Candidates: 13 crystals of four elements. Wanted: a volume per atom of 26.869 Å³, tolerance 0.600 Å³. The volume per atom is computed candidate by candidate with PBEsol in SIESTA.

Each candidate's mean atomic mass is known in advance:

```
candidate    structure  mean atomic mass (u)
AlIn3P2N2         Cmm2                 57.68
Ba2ZrTiO6        Fm-3m                 50.97
Ti3TaSi3Ge        Pmm2                 60.18
LiAlCuAu         F-43m                 73.61
SrCaZr2O6         Pmm2                 40.61
Cu4TeSeS2          R3m                 65.61
TaAlSn2O6       P4/mmm                 54.13
Na4Li2CdBr8     I4/mmm                 57.17
Ga4InSb3P2         R3m                 82.09
MgIn4CdO8        F-43m                 51.71
NaMg2AlTe4       I-42m                 76.12
CsRbLi4Br6        C2/m                 60.46
LuAl2BiO6       P4/mmm                 53.39
```

Earlier results for crystals of four elements show a trend. Those with a higher mean atomic mass mostly have a larger volume per atom. This guides the choice of the next candidate.

The first candidate is MgIn4CdO8. Its volume per atom comes out as 13.633 Å³. The value is too low, so the search moves to a higher mean atomic mass. LiAlCuAu has 73.61 u, and its result is 13.686 Å³. That is too low. Next comes a crystal with a higher mean atomic mass: Ga4InSb3P2, at 82.09 u. It gives 26.568 Å³. The target was 26.869 Å³. This crystal meets it. No further candidates are needed.